Ionisation energy among films with (11-20) faces

The aim is to identify, among 10 films with (11-20) faces, a crystal whose ionisation energy is 4.442 eV within 0.030 eV. Calculations with PBE in VASP are performed on one candidate at a time. Previous calculations have established the band gap of each candidate, and these values are summarized in the table.

```
candidate           crystal structure             film  band gap (eV)
Al4Sb2AsP(11-20)                  R3m            8.4 Å          0.903
MgZn2O3(11-20)                   P3m1            4.9 Å          1.906
BeTe(11-20)                  wurtzite           16.0 Å          2.183
Mg2Zn2HgTe5(11-20)                R3m            4.5 Å          2.132
AgInTe2(11-20)                    R3m            7.0 Å          0.541
VTlC2(11-20)                      R3m            5.2 Å          0.172
MgO(11-20)                   P6_3/mmc            8.8 Å          2.995
GaAlAs2(11-20)                   P3m1            6.1 Å          0.931
AlInSbN(11-20)                    R3m            3.9 Å          1.432
Ge(11-20)                    P6_3/mmc  8.0 Å, H-capped          1.353
```

The choice of candidates rests on earlier findings for films with (11-20) faces, according to which their band gaps and ionisation energies mostly increase together.

The first candidate is AgInTe2(11-20), and its ionisation energy comes out at 5.020 eV. As the result is too high, VTlC2(11-20) is chosen next, its band gap of 0.172 eV being smaller. It produces 4.449 eV. VTlC2(11-20) meets the target with a value of 4.449 eV. The search required two runs.